# Finding the biaxial strain in the (0001) plane that sets the density of AlGa4As3P2 (R3m)

For AlGa4As3P2 (R3m) we seek the biaxial strain in the (0001) plane that brings its density to 4.60 g/cm³, allowing a tolerance of 0.01 g/cm³. The calculations are run with LDA in VASP. We are restricted to the settings -1, -0.5, 0, +0.5 and +1 %, since runs are possible at these and at no others.

We begin at 0 % and obtain 4.65 g/cm³.

As the current value is too high and stretching a crystal usually lowers its density, the search moves to +0.5 %. This gives 4.61 g/cm³.

We are within the tolerance, so the search is complete.